To find which of 10 crystals that contain beryllium comes within 0.200 eV of a band gap of 5.553 eV, I ran PBEsol+D3(BJ) in GPAW for one candidate at a time. Earlier calculations already give the volume per atom of every candidate. They are listed below.

| candidate | structure | volume per atom (Å³) |
|---|---|---|
| Zn3BeTe4 | P3m1 | 25.399 |
| BeCdSeS | P3m1 | 19.813 |
| CsRbNa2Be2F8 | P3 | 16.550 |
| BeO | rock salt | 5.908 |
| BeCl2 | CdI2 type | 16.339 |
| BeCd3TeSe3 | P3m1 | 25.646 |
| Zn3BeSe4 | P3m1 | 20.385 |
| Zn3BeS4 | P3m1 | 17.515 |
| BeO | P4_2/mnm | 7.165 |
| BeHgS2 | R3m | 18.751 |

For crystals that contain beryllium, earlier results show a smaller band gap mostly in those with a larger volume per atom. The search follows this.

For BeO (rock salt), the first candidate, the result is 8.287 eV. Too high. I moved to a larger volume per atom with BeCl2 (16.339 Å³), which gives 5.681 eV. This crystal is the one being sought, so the search ends after two runs.